Calculations with PBEsol in GPAW are used to determine the thickness of a hydrogen-capped film with (001) faces at which Si (diamond) reaches an electron affinity of 3.756 eV, allowing a deviation of 0.030 eV. Calculations are available only at 5.4, 8.2, 10.9 and 13.6 Å, so the answer can be given only in terms of these settings.

The search begins at 10.9 Å, where the calculation yields 3.904 eV.

Since the result is too high and the direction of change is not yet known, a second run is carried out at 8.2 Å, which yields 3.748 eV.

This lies within the tolerance of the target, and the search therefore ends here.